We look for the biaxial strain in the (110) plane at which the minimum direct gap of Cu2ZnSnS4 (I-4) equals 1.435 eV, allowing a tolerance of 0.006 eV. The answer comes from calculations with HSE06 in VASP 6.6.1. The runs were limited to 0, +0.8, +1.6 and +2.4 %, and any answer has to be chosen from among these settings.

The search starts at 0 %, and the value there is 1.485 eV.

The search began at one boundary of the settings, where the value proved too high. Moving to the only side left, it tries +1.6 % and finds 1.434 eV.

This meets the target within the tolerance, and the search stops after two runs.

Between the calculated points, an interpolation places exactly 1.435 eV at roughly +1.569 %.